The question addressed here is at which pressure the density of ZrHfSe4 (P-4m2) reaches 7.07 g/cm³, within 0.01 g/cm³, and it is answered by PET-OMAD-S calculations in UPET. Calculations are available only at 0, 1, 2 and 3 GPa, so the answer can be given only in terms of these settings.

At 0 GPa, the initial run produces 6.98 g/cm³.
The present value is too low. Given that pressure raises the density, the appropriate step is towards 1 GPa, and the run at that setting returned 7.07 g/cm³.
The search concludes at 1 GPa with a value of 7.07 g/cm³, meeting the target of 7.07 g/cm³ after two runs.